Using LDA in CP2K, the minimum direct gap of 10 crystals of two elements is calculated one at a time until one comes to 3.3 eV, within 0.1 eV. We already have the mean nearest-neighbour distance of each candidate from earlier calculations. I have listed them here:

| candidate | structure | mean nearest-neighbour distance (Å) |
|---|---|---|
| TiO2 | Pbcn | 1.857 |
| ZnS | P6_3mc | 2.298 |
| ZnF2 | rutile | 1.993 |
| Si13Ge | Cm | 2.334 |
| CrSi2 | P6_422 | 2.432 |
| ZrO2 | Pnma | 1.978 |
| Ge3N4 | P31c | 1.810 |
| MoS2 | R3m | 2.386 |
| GaN | wurtzite | 1.937 |
| Y2O3 | P4_2/mcm | 2.204 |

In earlier results for crystals of two elements, the ones with a larger mean nearest-neighbour distance were mostly the ones whose minimum direct gap was smaller, and that guided the order of the search.

Starting with ZnS, the result was 2.1 eV. That is too low, so the next candidate has a smaller mean nearest-neighbour distance: ZnF2, with 1.993 Å. It gave 3.3 eV. That matches the target of 3.3 eV within the tolerance, so this is the crystal I was looking for. It took two runs to find it.